Finding the biaxial strain in the (111) plane that gives AlP (zinc blende) a chosen density

We want to know at which biaxial strain in the (111) plane the density of AlP (zinc blende) reaches 2.378 g/cm³, within 0.004 g/cm³. We answer this with r2SCAN calculations in VASP 6.6.1. Runs are available at -2.4, -1.6, -0.8 and 0 % and at no other settings.

The first run, at 0 %, gives 2.349 g/cm³.

The value obtained so far is too low. Since stretching a crystal usually lowers its density, the next run uses −0.8 %, which gives 2.377 g/cm³.

With this result inside the tolerance, we stop after two runs.